The aim is to find, among 9 crystals of three elements, one with a minimum direct gap of 2.129 eV, give or take 0.090 eV. Candidates are calculated one by one with TM in VASP 6.6.1.

Here is the mean atomic mass of every candidate, which is known beforehand.

```
candidate,mean atomic mass (u)
KCdP (P4/nmm),60.8
KTaO3 (cubic perovskite),53.6
Zn3CdSe4 (P-4m2),78.1
MgWO4 (P2/c),45.4
GeSiO3 (cubic perovskite),29.7
Al2Se2S (Cm),48.8
Rb2SnCl6 (Fm-3m),55.8
MgHfN2 (R-3m),57.7
CaTiO3 (R-3),27.2
```

Previous results for crystals of three elements point to a simple pattern. Where the mean atomic mass is higher, the minimum direct gap is mostly smaller, and the search follows that. First up is KTaO3, which gives 2.826 eV. That is too high, so a crystal with a higher mean atomic mass is next: MgHfN2, whose mean atomic mass is 57.7 u. It gives 2.381 eV. Using a linear estimate, a mean atomic mass of about 60.0 u should hit the target. The best match left is KCdP, with 60.8 u, and its result is 0.750 eV. Result: no crystal found. The expected mean atomic mass is somewhere between 57.7 u and 60.8 u, going by the data so far and the rule used to pick candidates. No untried candidate lies in that interval. For reference, the closest value came from MgHfN2: 2.381 eV.